**Tuning the band gap of ZnCd2Te2Se (Imm2) by biaxial strain in the (100) plane**

For ZnCd2Te2Se (Imm2) we search for the biaxial strain in the (100) plane that gives a band gap of 1.130 eV within 0.020 eV. Each run is an HSE06@PBE calculation in GPAW 26.7.0. We did not relax the structures again here. They come from an earlier relaxation with r2SCAN. The setup allows runs at 0, +1, +2 and +3 % and at nothing in between.

A first calculation at +1 % yields 1.173 eV.

Too high, but one point says nothing about the direction. A second run at 0 % gives 1.292 eV.

Wrong direction. So we turn around and try +2 %, which gives 1.052 eV.

Between the neighbouring settings +1 % and +2 % the result passes through 1.130 eV, but neither run lands within the tolerance. The nearest is +1 % with 1.173 eV. A straight line between the two results puts the crossing at about +1.4 %. No setting is found.